Finding the biaxial strain in the (111) plane at which Cs2AgBiBr6 (Fm-3m) reaches a set minimum direct gap

The task is to find the biaxial strain in the (111) plane at which Cs2AgBiBr6 (Fm-3m) has a minimum direct gap of 2.057 eV, within 0.006 eV. The runs use PBEsol in CP2K 2026.2. Only the following settings are available: 0, +1, +2 and +3 %.

To begin, +1 % is tried, giving 2.093 eV. The result lies above the target. To find the direction, a second run is made at +2 %: 2.055 eV. With 2.055 eV at +2 %, the target of 2.057 eV is met after two runs.